Which of the point defects in crystals that contain indium has the wanted maximum gap near the Fermi level

Among 10 point defects in crystals that contain indium, we looked for one with a maximum gap near the Fermi level of 0.596 eV, within 0.080 eV. The maximum gap near the Fermi level was calculated with r2SCAN in VASP, candidate by candidate. Each candidate had a distance to the site's neighbours from previous calculations. These values are listed below.

```
candidate	crystal structure	defect	mean distance to neighbours (Å)
Ga5InN6	P3m1	Si-doped, cell of 36 atoms	1.7891
InCuO2	R-3m	Zn-doped, cell of 28 atoms	2.1406
AlInO3	P6_3/mmc	F-doped, cell of 30 atoms	1.9469
Al2Ga3InP6	P3m1	11.1% Si	2.2920
Al2GaInO6	R3	Mo-doped, cell of 40 atoms	2.0974
YInN2	P-3m1	5.56% O	2.4421
AlInP2	P-4m2	12.5% Pb	2.6946
In2S3	R-3c	I-doped, cell of 30 atoms	3.1517
Al3GaIn2Sb6	Cm	16.7% Te	2.8634
AlGaInSb3	Cm	Sn-doped, cell of 24 atoms	2.8799
```

We relied on a trend seen in point defects in crystals that contain indium. Where the distance to the site's neighbours was larger, the maximum gap near the Fermi level was mostly smaller. The next candidate was picked on that basis.

The search began with YInN2 with 5.56% O, which gave 1.252 eV. Above the target. A crystal with a larger distance to the site's neighbours was needed. We took Al3GaIn2Sb6 with 16.7% Te (2.8634 Å), which gave 0.541 eV. This crystal met the target of 0.596 eV. The search ended.